The aim is a density of states near the Fermi level of 0.88 states/eV per atom (tolerance 0.01 states/eV per atom) for Ti3Cu5Mo2 (P3m1), to be reached by varying the pressure. Calculations use r2SCAN in GPAW. The accessible settings are restricted to 0, 5, 10 and 15 GPa.

A first calculation at 0 GPa returns 0.93 states/eV per atom. The opening run at the edge of the range produced a value that is too high. With one side excluded, the search continues at 5 GPa, which yields 0.90 states/eV per atom.

From a straight line through the last two runs, the target lies near 8.3 GPa. Running at the nearest setting, 10 GPa, yields 0.87 states/eV per atom. This value falls inside the tolerance, which concludes the search.